**Tuning the density of As4SeO (Pc) through the pressure**

The density of As4SeO (Pc) depends on the pressure. We look for the pressure that gives 5.757 g/cm³, within 0.020 g/cm³. For this we run rev-vdW-DF2 calculations in VASP. Only a fixed set of settings is available. These are 0, 1, 2, 3 and 4 GPa.

The first run is at 0 GPa. It gives 5.367 g/cm³.

The last result was too low. The next step follows from the fact that pressure raises the density. We therefore try 2 GPa. The run gives 5.635 g/cm³.

A linear estimate from the last two runs points to about 2.9 GPa. We take the nearest setting, 3 GPa. The result is 5.745 g/cm³.

The search ends here. At 3 GPa the value is 5.745 g/cm³, which meets the target of 5.757 g/cm³. It took three runs.